The aim is to find which of 12 crystals that contain mercury has a Young's modulus of 37 GPa, to within 1 GPa. The Young's modulus is calculated for one candidate at a time with PET-OMAD-S in UPET.

The mean nearest-neighbour distance of each candidate is known from earlier calculations and is listed below.

| candidate | mean nearest-neighbour distance (Å) |
|---|---|
| Al2HgS4 (I-4) | 2.302 |
| Zn4HgTe2Se3 (R3m) | 2.510 |
| MgCd2Hg3S6 (Cm) | 2.497 |
| Y3Mg3Ag2Hg (Amm2) | 2.893 |
| MgHg4Te4Se (R3m) | 2.761 |
| HgS (P6_3mc) | 2.542 |
| Zn8Hg2Te4SeS5 (R3m) | 2.435 |
| Na2HgCl3 (P-3m1) | 2.841 |
| Cd2HgSe2S (Imm2) | 2.586 |
| Zn3HgTe4 (P-43m) | 2.661 |
| Sr3Ca3ZnAu2Hg (Amm2) | 3.139 |
| ZnHgSnSe4 (I-4) | 2.495 |

Among crystals that contain mercury, a larger mean nearest-neighbour distance has mostly gone with a lower Young's modulus in earlier results. This trend is used to choose which candidate to try.

The search starts with Zn4HgTe2Se3, which gives 56 GPa. The result lies above the target. The next choice, Y3Mg3Ag2Hg, has a larger mean nearest-neighbour distance of 2.893 Å and gives 53 GPa. Since the result is above the target, Sr3Ca3ZnAu2Hg is chosen next for its larger mean nearest-neighbour distance of 3.139 Å. Its result is 37 GPa. That matches the target of 37 GPa to within tolerance, so this crystal is the one sought, found after three runs.